Among 14 crystals of three elements, the one with a volume per atom of 29.06 Å³, within 0.70 Å³, is sought. The volume per atom is calculated for one candidate at a time with PBE in Quantum ESPRESSO. For all candidates, the mean atomic mass is available beforehand. The values are listed below.

```
candidate         structure  mean atomic mass (u)
CaSnO3     cubic perovskite                    41
ZnPbTe2              I4/mcm                   132
Sc3TiN4               Pm-3m                    30
NaReS4             I4_1/amd                    56
Al3Ni2Cu2              C2/m                    46
Ga4Ni3Pt                 R3                    81
Ge3Sn3P8                 R3                    59
TiAlNi2             Heusler                    48
Ti2CN                 P-3m1                    30
SrCaO4                 I422                    32
LaAl2P               P6_222                    56
MoSiGe               P2_1/m                    66
NbInS4                 Cmmm                    56
TiSi4C5               I-4m2                    22
```

The choice of the next candidate was guided by earlier results for crystals of three elements, according to which the volume per atom mostly rises with the mean atomic mass. For NbInS4, the first candidate, the volume per atom is calculated to be 23.11 Å³. Since the value is too low, the search moves to a higher mean atomic mass. For Ga4Ni3Pt, with 81 u, 13.47 Å³ is obtained. The rule of thumb is not followed by Ga4Ni3Pt, whose result moved away from the target. Factors other than the mean atomic mass therefore play a role, and the search is continued. As the value falls short of the target, a candidate with a higher mean atomic mass is chosen, namely ZnPbTe2 (132 u), which yields 28.88 Å³. This crystal is thus the one sought, and no further candidates were calculated. In total, three runs were made.